The target is a volume per atom of 15.51 Å³, with a tolerance of 0.20 Å³, among 12 crystals that contain silicon. Each candidate is calculated separately with SevenNet-l3i5 in SevenNet. The table below gives the known mean atomic mass of each candidate.

| candidate | mean atomic mass (u) |
|---|---|
| Li4Ti2SiPbO10 (P-4m2) | 28.82 |
| Pt8Si7Ge (Pm) | 114.37 |
| Ta3WSi2 (C2) | 130.48 |
| CoNiIrSi6 (Imm2) | 53.15 |
| LuTiSi2O7 (C2/c) | 35.55 |
| HfNi2Si (Pmma) | 80.99 |
| Si3N4 (P6_3/m) | 20.04 |
| Pt2Ru2SiGe (R3m) | 115.50 |
| ZrTaW2Si4 (Pm) | 94.02 |
| CoNi3Si3Ge (Pm) | 48.99 |
| Co2Ni2WSi7 (R3m) | 51.31 |
| CaZrCo4Si4 (C2/m) | 47.94 |

Among crystals that contain silicon, a higher mean atomic mass has mostly gone with a larger volume per atom in earlier results, so the next candidate is chosen accordingly. Starting with HfNi2Si, the calculated volume per atom is 13.52 Å³. That is too low, so the next pick has a higher mean atomic mass: Ta3WSi2, with 130.48 u. It gives 15.82 Å³. From the last two results, the linear estimate is a mean atomic mass of about 123.81 u. Among those left, Pt2Ru2SiGe is nearest with 115.50 u. It gives 15.96 Å³. This run on Pt2Ru2SiGe did not follow the expected trend, so the mean atomic mass is not the only thing that counts. The search continues. To bring the value down, the next candidate has a lower mean atomic mass: Pt8Si7Ge (114.37 u). The result is 15.63 Å³. This is close enough to 15.51 Å³, and the search ends here after four runs.